### Control of the volume per atom of TiAlPdAs (Pmn2_1) by the strain along [010] under uniaxial stress

For TiAlPdAs (Pmn2_1), the strain along [010] under uniaxial stress is sought at which the volume per atom comes to 17.07 Å³ within 0.01 Å³. The runs use PET-MAD-S 1.6 in UPET 0.3.1. Calculations are available only at the following settings: -0.8, 0, +0.8 and +1.6 %.

The run at 0 % comes first and gives 17.02 Å³. The value so far is too low. Since stretching a crystal usually gives it more volume, the next run uses +1.6 %, which gives 17.11 Å³. By a linear estimate, the target lies at about +0.89 %. The next run uses the nearest available setting, +0.8 %, and gives 17.07 Å³. The result meets the target of 17.07 Å³ within the tolerance, so no further run is needed. The search took three runs.